We look for the biaxial strain in the (001) plane at which Ir2Se3 (Pbcn) has a density of 11.115 g/cm³. A difference of 0.010 g/cm³ is allowed. The runs use SevenNet-0 in SevenNet. We can only run the calculation at -1.5, 0, +1.5 and +3 %. No other settings are available.

We begin with +3 % and obtain 10.927 g/cm³. The last run gives a value that is too low. The next setting follows from the fact that stretching a crystal usually lowers its density. It is +1.5 %, and it gives 11.024 g/cm³. A linear estimate puts the target at about +0.1 %. We choose the nearest setting, 0 %. The run gives 11.113 g/cm³. This is close enough to 11.115 g/cm³. The search ends after three runs.